For TiSn2Se2S4 (P-3m1), the biaxial strain in the (0001) plane is varied until the strain normal to the plane lies within 0.10 % of 1.13 %. The strain normal to the plane at each setting is calculated with PBE+D3(BJ) in VASP. Runs are available only at -1.6, -0.8, +0.8 and +1.6 %.

A first calculation at +0.8 % yields −0.59 %.

The current value is too low, and a crystal that is stretched in a plane usually gets thinner across it. This points to −0.8 % as the next setting. It gives 0.58 %.

A straight line through the last two runs reaches the target at about −1.55 %. The nearest available setting, −1.6 %, gives 1.11 %.

This is within the tolerance, and the search ends.